We search 13 crystals that contain zinc for a density of 5.27 g/cm³, allowing 0.20 g/cm³ either way. One candidate at a time, the density is calculated with PBEsol in the unnamed code.

For every candidate, the mean atomic mass is known in advance and listed below.

```
candidate    structure  mean atomic mass (u)
CaMgZn4As4        P2/m                    63
ZnSiO3            Ibam                    28
Mg4ZnO5           Immm                    24
MgZn4O5            R3m                    37
ZnCdTe2         Pmn2_1                   108
ZnAu3             Cmmm                   164
Mg2ZnSi2          P2/c                    34
Mg2ZnCdO4         P3m1                    36
Mg4Zn3NiO8        P3m1                    30
ZnHgSeS           P3m1                    94
ZnSn2Pb3Te6       C2/m                   141
Zn2AlAuTe4       I-42m                   108
Zn5Cd2CuO8        P3m1                    46
```

For crystals that contain zinc, earlier results point to a simple trend: the mean atomic mass and the density tend to rise together, so a higher mean atomic mass mostly means a higher density. That trend guides our choice. The search opens with Zn2AlAuTe4, whose calculated density is 6.26 g/cm³. Too high. The next candidate should have a lower mean atomic mass, so we pick CaMgZn4As4, with 63 u, and get 5.31 g/cm³. This is the crystal that meets the target, found after two runs.